The share of S replaced by Te that brings W2MoSe2S4 (single layer) to a chosen lattice parameter a

This search looks for the share of S replaced by Te that gives W2MoSe2S4 (single layer) a lattice parameter a of 3.2451 Å, within 0.0100 Å. Each run is a calculation with revTPSS in VASP 6.6.1. Runs were possible at a fixed set of values, namely 0, 25, 50, 75 and 100 %.

At 100 %, the first calculation yields 3.4147 Å. The first run sat at one end of the range of settings, and its result came out too high. That leaves settings on one side only. The next run, at 50 %, gives 3.3000 Å. Drawing a straight line through the last two results points to about 26 %. The closest setting we can use is 25 %. It gives 3.2447 Å. That counts as a match for 3.2451 Å. The search stops after three runs.